Using LDA in CP2K, we calculate the ionisation energy of 11 films that contain magnesium in sequence until one reaches 3.4 eV within 0.1 eV. All structures had been relaxed with r2SCAN prior to these calculations. For each candidate, the band gap is known from earlier calculations and is listed below.

```
candidate          crystal structure    film  band gap (eV)
MgS(10-10)                    P6_3mc   3.5 Å          0.999
MgO(10-10)                  wurtzite  14.3 Å          2.628
Cs2MgCdBr6(10-10)              P-3m1   6.6 Å          3.369
MgTe(10-10)                 wurtzite   7.9 Å          2.392
MgZn2Se3(11-20)                 P3m1   4.1 Å          2.490
Mg2Ge(111)              antifluorite  14.7 Å          0.594
MgSnAs2(110)                   I-42d  10.8 Å          0.824
MgHgTe2(11-20)                   R3m   9.2 Å          1.347
NaMgF3(001)                     Pnma   5.4 Å          5.457
MgZn2Te3(11-20)                 P3m1   4.4 Å          2.595
MgCd2C3N6(010)                  C2/m  10.3 Å          2.202
```

Among films that contain magnesium, previous calculations indicate that those with a larger band gap tend to have a higher ionisation energy. The search uses this trend. For NaMgF3(001), the first candidate, the ionisation energy comes out as 8.1 eV. Since the value lies above the target, we choose Mg2Ge(111), a crystal with a smaller band gap (0.594 eV). It returns 3.3 eV. No further candidates need to be examined, since this crystal meets the tolerance.